Target: a transverse speed of sound of 1.428 km/s for RbBr (rock salt), within 0.009 km/s. The setting varied is share of Rb replaced by Ag, and each run is carried out with PBEsol in Quantum ESPRESSO. No intermediate settings are available, as runs are limited to 0, 25, 50, 75 and 100 %.

Starting at 75 % gives a value of 1.335 km/s. Too low. A single run cannot indicate the direction of change, so we try 25 % next, which gives 1.386 km/s. The change was in the right direction but too small, so we go further, to 0 %, which yields 1.423 km/s. The result is close enough to 1.428 km/s, and the search stops here after three runs.